**Tuning the lattice parameter b of ZrO2 (Pca2_1) through the share of Zr replaced by Nb**

Here is our question. At which share of Zr replaced by Nb does the lattice parameter b of ZrO2 (Pca2_1) reach 5.0947 Å, within 0.0020 Å? We answer it with PET-OMat-S calculations in UPET 0.3.1. Keep in mind that only a few settings are available. They are 0, 6.25, 12.5 and 25 %.

We begin at 0 %. The first run gives 5.0990 Å.

The first run sat at one end of the range of settings, and its result came out too high. That leaves settings on one side only. The next run, at 12.5 %, gives 5.0886 Å.

A straight line through the two latest points crosses the target at roughly 5.2 %. So we go to 6.25 %, the nearest setting. This gives 5.0896 Å.

No setting hits the target this time. The neighbours 0 % and 6.25 % give results on either side of 5.0947 Å. Neither is within the tolerance. The nearer one is 0 %, at 5.0990 Å. If we join the two results with a straight line, it reaches the target at about 2.9 %.

The table below lists every run described above, in the order in which it was made.

| share replaced (%) | b (Å) |
|---|---|
| 0 | 5.0990 |
| 12.5 | 5.0886 |
| 6.25 | 5.0896 |